# Pressure needed for a chosen lattice parameter c in Ba2TaBiO6 (R-3)

The lattice parameter c of Ba2TaBiO6 (R-3) should come to 14.21 Å, give or take 0.04 Å. We vary the pressure and compute the lattice parameter c with PBEsol in SIESTA. We can only run the calculations at 0, 5, 10, 15 and 20 GPa.

We start at 15 GPa. The result is 13.99 Å. So far the result is too low. We know that pressure usually shortens the lattice parameters. This points to 10 GPa, which gives 14.19 Å. The result meets the tolerance. We stop here.